The aim is the pressure at which LaYAl2O6 (I-42m) has a mean nearest-neighbour distance of 1.987 Å, within 0.001 Å. Runs with PBEsol in Quantum ESPRESSO 7.5 are used to find it. The available settings are limited to 0, 1.5, 3 and 4.5 GPa.

The first run, at 0 GPa, gives 1.995 Å. It is known that pressure usually brings the atoms closer together. The value so far being too high, 3 GPa was chosen next and gave 1.986 Å. The target of 1.987 Å is met within the tolerance, and the search is complete.